# Finding a target Fermi velocity among crystals of three elements

The task is to find which of 8 crystals of three elements has a Fermi velocity of 5.86 ×10⁵ m/s, within 0.10 ×10⁵ m/s. We calculate the Fermi velocity for one candidate at a time with LDA in PySCF 2.15.1. The geometries come from an earlier relaxation with r2SCAN. Before starting, here is the mean atomic mass of every candidate, taken as known.

| candidate | mean atomic mass (u) |
|---|---|
| PdTeSe (P3m1) | 104 |
| Rh2WMo (P4/mmm) | 121 |
| Fe2CoSn (F-43m) | 72 |
| AlPt2Mo (Pmm2) | 128 |
| Fe2CoGe (F-43m) | 61 |
| Pt2WMo (Pmm2) | 167 |
| TaPt2Mo (Pmm2) | 167 |
| Fe2CoPb (F-43m) | 94 |

We can use a trend from earlier results here. For crystals of three elements, those with a higher mean atomic mass mostly also have a higher Fermi velocity.

The search begins with Rh2WMo. Its Fermi velocity is 7.08 ×10⁵ m/s.

To bring the result down, we choose Fe2CoPb, whose mean atomic mass of 94 u is lower. Its result is 2.96 ×10⁵ m/s.

The last two results give a linear estimate of about 113 u for the mean atomic mass. Of the crystals still left, PdTeSe is closest at 104 u. Its result is 5.92 ×10⁵ m/s.

Its value is close enough to 5.86 ×10⁵ m/s, which makes it the crystal we wanted. The search took three runs.